Here the task is to find, among 10 crystals of three elements, a crystal whose maximum zone-centre phonon frequency without LO shift is 673 cm⁻¹, with a tolerance of 10 cm⁻¹. Each candidate is calculated separately with LDA, running the unnamed code.

Here is the mean nearest-neighbour distance of each candidate, as found in earlier calculations.

| candidate | structure | mean nearest-neighbour distance (Å) |
|---|---|---|
| GaIn3S4 | I-42m | 2.520 |
| Al4PN3 | P-43m | 1.976 |
| Ta2WN3 | R32 | 2.188 |
| AlInP2 | P-4m2 | 2.402 |
| Al2GaP3 | P3m1 | 2.345 |
| Ta2VN3 | R32 | 2.140 |
| Ti2CuRu | P2_1/m | 2.467 |
| SrRu2O6 | P-31m | 1.974 |
| InAu3Se2 | Pmmm | 2.599 |
| NaIO4 | I4_1/a | 1.889 |

I rely on a pattern seen earlier for crystals of three elements: those with a larger mean nearest-neighbour distance mostly show a lower maximum zone-centre phonon frequency without LO shift. For Ta2VN3, the first candidate, I find 655 cm⁻¹. Too low, then. I move to Al4PN3, whose mean nearest-neighbour distance is smaller at 1.976 Å, and get 591 cm⁻¹. This goes against the rule of thumb: Al4PN3 takes me further from the target. So the mean nearest-neighbour distance is not the whole story, and I keep going. Since the value lies below the target, I choose a crystal with a smaller mean nearest-neighbour distance. This is NaIO4 (1.889 Å), which gives 825 cm⁻¹. A linear estimate from the last two runs gives a mean nearest-neighbour distance of about 1.946 Å. The closest candidate still available is SrRu2O6, at 1.974 Å, and it comes out at 672 cm⁻¹. That meets the target 673 cm⁻¹ within the tolerance, so the search ends with this crystal.